We searched for the strain along [111] under uniaxial stress at which the volume per atom of ZnAg (CsCl type) equals 16.205 Å³ to within 0.005 Å³. All runs used PBE as implemented in VASP. Calculations are available only at -0.5, 0, +0.5 and +1 %.

At 0 %, the first calculation gave 16.136 Å³. So far the result is too low. It is known that stretching a crystal usually gives it more volume. The search therefore moves to +1 %. There the value is 16.207 Å³. This lies within the tolerance of the target value. No further runs are needed.